### Search over strain along [100] under uniaxial stress for a chosen volume per atom of AlIn2As3 (Pm)

Which strain along [100] under uniaxial stress brings the volume per atom of AlIn2As3 (Pm) to 27.50 Å³, give or take 0.02 Å³? The answer comes from MACE-MPA-0 calculations in MACE. The data set covers -2.4, -1.2, 0, +1.2 and +2.4 % and no intermediate settings.

The first run, at 0 %, gives 27.38 Å³. So far the result is too low, and stretching a crystal usually gives it more volume. This points to +1.2 % as the next setting. It gives 27.50 Å³. With the target of 27.50 Å³ met within the tolerance, the search ends.